### Worked exercise: searching crystals of three elements for a given minimum direct gap

Problem: which of 12 crystals of three elements has a minimum direct gap of 3.0 eV, within 0.1 eV? We calculate the minimum direct gap one candidate at a time, with PBEsol in CP2K 2026.2.

Before starting, we collect the formation energy of each candidate. These results come from earlier calculations and appear in the table below.

\begin{tabular}{lrr}
\hline
candidate & structure & formation energy (eV/atom) \\
\hline
LaGaO3 & R-3c & -2.717 \\
InB3O6 & C2 & -2.176 \\
LiAlTe2 & I-42d & -0.639 \\
LaScO3 & P3m1 & -3.370 \\
TiSiC2 & R3m & -0.099 \\
Mg4AsI5 & P-62m & -0.894 \\
LuTaO4 & P-4m2 & -3.187 \\
ScGaN2 & Pmc2\_1 & -1.179 \\
CsInO2 & P6\_3/mmc & -1.467 \\
Ti2GeO6 & C222 & -2.494 \\
AlB3N4 & P-43m & -1.136 \\
Na3SbO3 & I-43m & -1.468 \\
\hline
\end{tabular}

Earlier results for crystals of three elements show a trend. Those with a higher formation energy mostly have a smaller minimum direct gap. We use this to guide the choice.

The first candidate is InB3O6. Its minimum direct gap comes out as 3.5 eV. We are above the target. We therefore move to a higher formation energy. The candidate Na3SbO3 has -1.468 eV/atom and gives 3.0 eV. The value matches the target within the tolerance. This crystal is the one sought, found after two runs.